Selecting among crystals that contain silicon by minimum direct gap

This search covers 10 crystals that contain silicon. The target minimum direct gap is 1.32 eV, with a tolerance of 0.10 eV. One candidate at a time is calculated with PBEsol+D3(BJ), using GPAW 26.7.0. The crystal structures had been relaxed beforehand with a different method, PBE. For every candidate, the mean atomic mass is known beforehand. The following table gives it.

\begin{tabular}{lrr}
\hline
candidate & structure & mean atomic mass (u) \\
\hline
SiPbC2 & R3m & 64.83 \\
Mg2SiSnO6 & Cm & 29.14 \\
SnSiO4 & Cmmm & 35.13 \\
MgSiN2 & Pna2\_1 & 20.10 \\
SiO2 & P4\_12\_12 & 20.03 \\
Si3N4 & P6\_3/m & 20.04 \\
MgSiAs2 & Pna2\_1 & 50.56 \\
MgSiP2 & Pna2\_1 & 28.58 \\
SiSn2CO8 & C2 & 33.79 \\
SiGeN2O & P2\_1 & 28.95 \\
\hline
\end{tabular}

We use a rule from earlier results for crystals that contain silicon. In these crystals, the minimum direct gap mostly falls as the mean atomic mass rises. So a higher mean atomic mass points to a smaller minimum direct gap.

SiO2 is the first candidate. It gives a minimum direct gap of 5.51 eV.

The value is too high. We therefore choose a crystal with a higher mean atomic mass. That crystal is SiPbC2, with 64.83 u. It gives 0.71 eV.

The value lies below the target. So the next candidate should have a lower mean atomic mass. We take MgSiAs2, whose mean atomic mass is 50.56 u. The result is 1.37 eV.

This is within the tolerance of the target. This crystal is the one we were looking for.